## Target longitudinal speed of sound in crystals of three elements

Which of 13 crystals of three elements has a longitudinal speed of sound of 3.03 km/s within 0.20 km/s? Candidates calculated in turn with PBE using the unnamed code.

Candidates with their mean nearest-neighbour distance, as calculated before:

```
candidate  structure  mean nearest-neighbour distance (Å)
Mg3Zn3N4        P2/m                               1.9788
Ga2HgSe4         I-4                               2.4924
Al5InN6         P31m                               1.9204
Ga2TeS2           P1                               2.3705
TaAlRu2       P4/mmm                               2.6714
CdZnS2           R3m                               2.4084
NaNiO2          C2/m                               2.0198
Ti3Si3N8         P-6                               1.7994
Cd3TeS2        I-4m2                               2.6314
HfGeN2          R-3m                               2.2888
ZrSO           P2_13                               2.2599
Ba3Zr2O7      I4/mmm                               2.2738
Li2MgHg       P4/mmm                               2.9848
```

The choice of candidates relies on earlier results for crystals of three elements, in which a larger mean nearest-neighbour distance has mostly come with a lower longitudinal speed of sound.

Start with Ti3Si3N8: 8.86 km/s. Above target. The next candidate, TaAlRu2, has a larger mean nearest-neighbour distance of 2.6714 Å and returns 5.82 km/s. Above target, so larger mean nearest-neighbour distance next: Li2MgHg, mean nearest-neighbour distance 2.9848 Å, gives 3.16 km/s. That meets the target of 3.03 km/s, so this crystal is the one looked for. Stopped after three runs.